At which biaxial strain in the (100) plane does W4SeS7 (Cm) have a density of 8.52 g/cm³? A deviation of up to 0.04 g/cm³ is accepted. The search uses PBE+D3(BJ) calculations run in GPAW 26.7.0. The set of accessible settings is limited to -3.6, -2.4, -1.2 and 0 %.

The search starts at 0 %. The result is 8.12 g/cm³. The last result was too low. It follows from physics that stretching a crystal usually lowers its density. The search accordingly proceeds to -2.4 %. The run gives 8.45 g/cm³.

The last change helped but fell short. The next setting, -3.6 %, lies further in the same direction. It gives 8.63 g/cm³. Between -3.6 % and -2.4 % there is no further setting. Their results enclose the target of 8.52 g/cm³. Each result is outside the tolerance. The nearest is -2.4 %. It gives 8.45 g/cm³. The target would be reached at about -2.9 % on a straight line.

The table below lists all runs described above, in the order in which they were made.

```
strain (%),density (g/cm³)
0,8.12
-2.4,8.45
-3.6,8.63
```